Finding the biaxial strain in the (0001) plane that gives In2CS (P3m1) a chosen mean nearest-neighbour distance

For In2CS (P3m1), we search for the biaxial strain in the (0001) plane that gives a mean nearest-neighbour distance of 2.2777 Å within 0.0010 Å. The calculations use PBEsol in the unnamed plane-wave code. Only the settings -1, 0, +1 and +2 % are open to calculation.

Our first run uses 0 % and returns 2.2685 Å. The current result is too low. It is known that stretching a crystal usually moves its atoms apart. The search accordingly steps to +2 %, where the value becomes 2.2858 Å. Drawing a straight line through the last two results, we expect the target at about +1.1 %. The nearest setting, +1 %, yields 2.2772 Å. The value falls within the tolerance, and the search concludes here.